# GaIn3As3P (Pm): band gap controlled by share of In replaced by Al

We look for the share of In replaced by Al that brings the band gap of GaIn3As3P (Pm) to 1.360 eV, within 0.030 eV, using HSE06 calculations in VASP. Relaxation of the structures was done first, with PBEsol. Only the settings 33.3, 50, 83.3 and 100 % are available for runs.

Starting at 83.3 %, the result is 1.952 eV. Since the value is too high and the direction is not yet known, the next run is at 33.3 %. It gives 1.377 eV. This matches the target of 1.360 eV within the tolerance, so the search ends after two runs.